# Which of the crystals of space group I-4 that contain sulfur has the required band gap

In this exercise, the band gap of 14 crystals of space group I-4 that contain sulfur is calculated candidate by candidate with PBEsol in VASP, until one is found at 2.818 eV within 0.100 eV.

Each candidate's mean atomic mass is known already, and the table below lists it.

| candidate | mean atomic mass (u) |
|---|---|
| InCdSbS4 | 68.2 |
| CuAu2PS4 | 77.1 |
| MgCu4S5 | 43.9 |
| MgHg4S5 | 98.7 |
| NaLiGa2S4 | 37.2 |
| Li2ZnSiS4 | 29.4 |
| CaMgW2S8 | 57.4 |
| AlCdSbS4 | 55.6 |
| ZnIn2S4 | 60.5 |
| Tl2CuAgS4 | 88.6 |
| BeAg2SnS4 | 59.0 |
| GaCdSbS4 | 61.7 |
| CdCu2GeS4 | 55.0 |
| In2CuAuS4 | 77.3 |

Earlier results for crystals of space group I-4 that contain sulfur show that those with a higher mean atomic mass mostly have a smaller band gap. This guides the choice of the next candidate.

The first calculation, for CdCu2GeS4, yields a band gap of 0.420 eV. Since the value is too low, the next candidate should have a lower mean atomic mass. We choose Li2ZnSiS4 (29.4 u), which gives 3.251 eV. Assuming a straight-line relation between the last two results, we arrive at a mean atomic mass of about 33.3 u. Taking NaLiGa2S4, at 37.2 u the nearest remaining, we find 2.855 eV. The result matches the target of 2.818 eV within the tolerance, so this is the crystal we were looking for.